At which pressure does the density of IrO2 (rutile) come to 11.729 g/cm³, within 0.010 g/cm³? We find out with PET-MAD-S 1.6 in UPET. We can run the calculation only at 0, 1.5, 3 and 4.5 GPa.

Run one uses 0 GPa and yields 11.661 g/cm³. Here pressure raises the density. Our result is too low, so 1.5 GPa is the sensible next step. It yields 11.728 g/cm³. The result is within the tolerance, so no further run is needed.